# Tuning the density of states near the Fermi level of Ti2As3P2I3 (Cm) by strain along [010] under uniaxial stress

For Ti2As3P2I3 (Cm), the strain along [010] under uniaxial stress is adjusted until the calculated density of states near the Fermi level lies within 0.002 states/eV per atom of 0.382 states/eV per atom. All runs use PBE in GPAW. The geometries were taken from a prior relaxation with PBE+D3(BJ). The set of permitted settings is restricted to -3, -1.5, 0, +1.5 and +3 %.

A first calculation at 0 % returns 0.404 states/eV per atom. Since the result lies above the target and one run fixes no direction, a further run is made at −1.5 %. It yields 0.387 states/eV per atom.

Right direction, insufficient step. Next run at −3 %: 0.381 states/eV per atom. The deviation from 0.382 states/eV per atom is within the tolerance. The search is complete after three runs. An interpolation between the runs puts the setting that gives exactly 0.382 states/eV per atom near −2.75 %.